The question is which of 12 crystals that contain vanadium has a formation energy of -0.39 eV/atom, within 0.07 eV/atom. It is answered by calculating the formation energy of the candidates one by one, with rev-vdW-DF2 in VASP. The table below gives the known mean atomic mass of all candidates.

| candidate | mean atomic mass (u) |
|---|---|
| VPtS4 (P2/m) | 62.4 |
| VW3Se8 (Imm2) | 102.9 |
| Zr2TiVS8 (P-3m1) | 44.8 |
| VWTeSe3 (P3m1) | 99.9 |
| VMoTe4 (P-6m2) | 109.5 |
| VMoTeSe2S (P3m1) | 77.4 |
| VSn2S6 (P-3m1) | 53.4 |
| Zr2HfVO8 (P3m1) | 45.0 |
| VGe2Bi (R3m) | 101.3 |
| VPtSe2S2 (P-3m1) | 78.0 |
| V3WTe2Se6 (P3m1) | 88.8 |
| V4Ge3Sn2C3 (P3m1) | 57.9 |

For crystals that contain vanadium, the mean atomic mass and the formation energy have mostly risen together in earlier results: a higher mean atomic mass went with a higher formation energy. The next candidate is chosen on this basis.

A value of -3.10 eV/atom is obtained for Zr2HfVO8, the first candidate. The result lies below the target. For this reason VMoTe4 is taken next, as its mean atomic mass is higher (109.5 u). A value of -0.28 eV/atom is obtained. The next candidate is chosen with a straight line through the last two results, which meets the target at a mean atomic mass of about 107.0 u. This is closest to VW3Se8 (102.9 u), which gives -0.58 eV/atom. The search ends without a match. From the results obtained so far and the rule used to guide the search, the wanted crystal is expected to have a mean atomic mass between 102.9 u and 109.5 u, but none of the untried candidates falls in that range. The closest result, -0.28 eV/atom, was obtained for VMoTe4.